# Selecting among crystals that contain lead by minimum direct gap

The aim was to identify which of 13 crystals that contain lead had a minimum direct gap of 1.83 eV within 0.10 eV. Candidates were calculated one after the other with LDA in GPAW 26.7.0. Structural relaxation had been performed beforehand with PBE. The mean atomic mass, already known for every candidate, is listed in the following table.

| candidate | structure | mean atomic mass (u) |
|---|---|---|
| Li8GePbO8 | Amm2 | 26 |
| SnPb3Te4 | P4/mmm | 156 |
| SrZr2PbO6 | Pmm2 | 57 |
| YPb2BiO6 | Fm-3m | 81 |
| PbSbAsO6 | P312 | 56 |
| ZrSnPb2O6 | Fm-3m | 72 |
| GePb2O6 | C2 | 65 |
| MgPb4Se2S3 | Cm | 111 |
| PbS | rock salt | 120 |
| BaZr2PbO6 | Pmm2 | 62 |
| CaHgPbSe3 | P-6 | 114 |
| ZrTi2Pb3O9 | Pm | 64 |
| Pb4Te2SeS | C2/m | 149 |

Among crystals that contain lead, a higher mean atomic mass had mostly gone with a smaller minimum direct gap in earlier results, and this was used to select the next candidate. The calculation for SrZr2PbO6, the first candidate, yielded 3.25 eV. Since the value exceeded the target, the next candidate was chosen with a higher mean atomic mass. The calculation for MgPb4Se2S3 (111 u) yielded 0.92 eV. From a straight line through the two latest results, the target was expected near a mean atomic mass of 90 u. We therefore calculated YPb2BiO6, with 81 u, and obtained 1.88 eV. This crystal was therefore identified as the one sought, and the search ended after three runs.